The question here is which of 12 crystals that contain caesium has a formation energy of −2.6264 eV/atom, within 0.0800 eV/atom. We calculate the formation energy one candidate at a time with PBE in Quantum ESPRESSO. Earlier calculations give us the volume per atom of every candidate, as listed here:

<table>
<tr><th>candidate</th><th>volume per atom (Å³)</th></tr>
<tr><td>Cs2TiAgF6 (Fm-3m)</td><td>18.610</td></tr>
<tr><td>Cs2BrCl (P4mm)</td><td>39.586</td></tr>
<tr><td>Cs3CuF5 (P4/mbm)</td><td>23.771</td></tr>
<tr><td>CsTlICl (P4mm)</td><td>48.246</td></tr>
<tr><td>CsLiNb2Se6 (R32)</td><td>25.387</td></tr>
<tr><td>CsNbO3 (Amm2)</td><td>19.305</td></tr>
<tr><td>CsKNa2Au4 (Pmmm)</td><td>28.809</td></tr>
<tr><td>Cs2RbPb3I9 (P-3m1)</td><td>52.029</td></tr>
<tr><td>Cs3K2Cl5 (P4/mmm)</td><td>33.572</td></tr>
<tr><td>Cs2NaPb3I9 (P-3m1)</td><td>51.932</td></tr>
<tr><td>Cs2GeF6 (Fm-3m)</td><td>21.625</td></tr>
<tr><td>Cs2HfI3Cl3 (R3m)</td><td>43.072</td></tr>
</table>

We can use a trend from earlier results: among crystals that contain caesium, the volume per atom and the formation energy mostly rise together. So when the formation energy should be higher, we pick a candidate whose volume per atom is larger. We start with CsKNa2Au4, and its formation energy comes out as −0.2383 eV/atom. The result exceeds the target. The next choice, Cs2TiAgF6, has a smaller volume per atom of 18.610 Å³ and gives −2.6807 eV/atom. So this crystal is the one we wanted, and we are done.